# Searching among crystals that contain gallium for a given elastic constant C11

This search looked for a crystal among 14 crystals that contain gallium with an elastic constant C11 of 130.2 GPa, within 9.0 GPa. The elastic constant C11 was computed one candidate at a time, with r2SCAN in the unnamed plane-wave code. The table below lists the volume per atom of each candidate, taken from earlier calculations.

```
candidate             volume per atom (Å³)
ScGa2InO6 (R3)                      10.884
AlGaTeO6 (P-42_1m)                   9.989
YAlGaInO6 (R3)                      10.661
Ga2S3 (R-3c)                        18.183
GaAg2BTe4 (I-4)                     27.454
GaN (wurtzite)                      11.370
GaAlN2 (P4/mmm)                      8.834
GaCuO2 (P6_3/mmc)                   10.887
Al4GaCo5 (P4/mmm)                   11.301
Lu3GaO6 (R-3)                       12.754
Ga4PN3 (P-43m)                      13.364
Ba2GaOsO6 (Fm-3m)                   12.808
Ga2Pt (antifluorite)                17.391
Al3Ga3SbAs5 (P3m1)                  23.785
```

Among crystals that contain gallium, a larger volume per atom had mostly come with a lower elastic constant C11 in earlier results, so this trend was followed when picking candidates. The search began with GaCuO2. Its elastic constant C11 came out as 260.9 GPa. Because the result was too high, the search turned to a larger volume per atom. Ga2Pt, with a volume per atom of 17.391 Å³, gave 154.0 GPa. A linear estimate from the last two results placed the target at a volume per atom of about 18.839 Å³. The nearest candidate left was Ga2S3 (18.183 Å³), which gave 160.3 GPa. For Ga2S3, the result went the wrong way, against the rule of thumb. The volume per atom was therefore not the whole story, and the search continued. To bring the value down, a candidate with a larger volume per atom was needed. The choice was Al3Ga3SbAs5, at 23.785 Å³, and its result was 135.8 GPa. This was the crystal that was being looked for, so the search ended.